# Reaching a set electron affinity in Bi2Sb4Te3Se6 (single layer) by changing the biaxial strain in its plane

For Bi2Sb4Te3Se6 (single layer), which biaxial strain in its plane brings the electron affinity to 4.52 eV, within 0.03 eV? We calculate it with PBE, using GPAW 26.7.0. The available runs are at -2.4, -1.2, 0, +1.2 and +2.4 % only.

The first calculation is at 0 %, and it gives 4.81 eV. Too high, and with a single point the direction is unclear. A second run at +1.2 % gives 4.96 eV. Fit a straight line to the last two results and the target lands at roughly −2.3 %. At −2.4 %, the nearest setting, we get 4.51 eV. This is close enough to 4.52 eV, within the tolerance. The search ends after three runs.